This search looked for the pressure at which Ta5NbN6 (Cm) had a density of 12.938 g/cm³, within 0.040 g/cm³. All runs used PBE in VASP 6.6.1. Only the settings 0, 5, 10 and 20 GPa were accessible to the calculations.

A first run was made at 10 GPa. It gave 13.367 g/cm³. So far the value had been too high. It is established that pressure raises the density, so 5 GPa was chosen for the next run, and it gave 13.167 g/cm³. From the last two runs, a linear estimate placed the target near -0.7 GPa. We used the closest available setting, 0 GPa, and obtained 12.957 g/cm³. That result was close enough to 12.938 g/cm³, so the search stopped after three runs.